Finding the strain along [010] under uniaxial stress that gives Sc3AlO6 (Cm) a target uniaxial stress

For Sc3AlO6 (Cm), I want the strain along [010] under uniaxial stress that puts the uniaxial stress at 3.79 GPa, within 0.40 GPa. The runs use rigid-ion Morse in LAMMPS 22 Jul 2025. I can give results for -1.6, -0.8, +0.8 and +1.6 % only, since these are the settings at which runs are possible.

The run at −0.8 % comes first and gives −2.04 GPa.

The last result was too low. Since more stretching needs more tensile stress, the target lies toward +0.8 %, and that run gave 1.95 GPa.

From a straight line through the last two points, the target should lie at about +1.54 %. The closest setting I can use is +1.6 %, and it gives 3.82 GPa.

This falls within the tolerance, so I ended the search.